The aim is to find the strain along [001] under uniaxial stress at which ReWO6 (P4/mmm) has a mean nearest-neighbour distance of 1.890 Å, within 0.001 Å. The runs were made with AM05 in SIESTA 5.4.2. Calculations can be run only at the settings 0, +1, +2 and +3 %, so the answer has to be taken from among these values.

The result of the first run, at 0 %, is 1.879 Å.

Here the value is too low, and stretching a crystal usually moves its atoms apart. This points to +2 % as the next setting, which yields 1.889 Å.

This is within the tolerance of the target, so the search ends after two runs.